Runs with PBEsol in VASP are used to find the share of Ga replaced by In at which AlGa2As2P (Pm) reaches a formation energy of −0.280 eV/atom. A deviation of up to 0.005 eV/atom is accepted. The runs are limited to 0, 25, 50, 75 and 100 %.

At 100 %, the first run yields −0.267 eV/atom.

The first run at an extreme setting gave a value that was too high. This leaves settings on one side only. We therefore try 75 %. The result is −0.291 eV/atom.

No setting meets the target. The results for the neighbours 75 % and 100 % bracket −0.280 eV/atom, but both miss the tolerance. The nearest is 75 %, at −0.291 eV/atom. Linear interpolation puts the target near 86 %.